### Screening crystals that contain yttrium for a given mean nearest-neighbour distance

Which of 13 crystals that contain yttrium has a mean nearest-neighbour distance of 3.1391 Å, within 0.0300 Å? The mean nearest-neighbour distance is calculated for one candidate at a time with PBEsol in VASP. The mean atomic mass of each candidate is already known and listed below.

```
candidate,mean atomic mass (u)
Y2ScInN4 (P4mm),49.20
YSc5N6 (Pmmm),33.14
Cs3YBr6 (Fm-3m),96.71
YVAs2 (P4/mmm),72.42
La2Y2ScAl3O12 (P-4),38.68
Y2AlInN4 (P2/m),46.96
Y3AsSe3 (R3m),82.65
GdYPt2Bi2 (R3m),175.71
YIn3N4 (R-3m),61.17
YCu (Pnma),76.23
Y3InO (Pm-3m),79.51
YTiS3 (cubic perovskite),46.59
Y2InN3 (P-3m1),55.78
```

Earlier results for crystals that contain yttrium show that those with a higher mean atomic mass mostly have a larger mean nearest-neighbour distance. This guides the choice among the candidates.

1. We begin with YCu. Its mean nearest-neighbour distance comes out as 2.7114 Å.
2. The result is below the target. We turn to Cs3YBr6, whose mean atomic mass is higher at 96.71 u, and obtain 3.1243 Å.

That settles the search: this crystal is the one wanted.